## Adjusting pressure to bring NaNO2 (Imm2) to a target lattice parameter b

For NaNO2 (Imm2) I look for the pressure that brings the lattice parameter b to 5.378 Å, give or take 0.002 Å, using PBEsol+D3 in SIESTA. The settings available to me are 0, 2.5, 5 and 10 GPa, and no others.

At 0 GPa the first run gives 5.411 Å. Pressure usually shortens the lattice parameters. With the current value too high, that points me to 2.5 GPa, and the run there gives 5.393 Å.

Drawing a straight line through the last two results, I expect the target near 4.6 GPa. I run the closest setting, 5 GPa, and get 5.386 Å. The linear estimate from the last two runs is about 7.9 GPa. Nearest setting available: 10 GPa. Result: 5.377 Å. The result matches the target of 5.378 Å closely enough, so I end the search.

All runs described above are listed below in the order I made them.

| pressure (GPa) | b (Å) |
|---|---|
| 0 | 5.411 |
| 2.5 | 5.393 |
| 5 | 5.386 |
| 10 | 5.377 |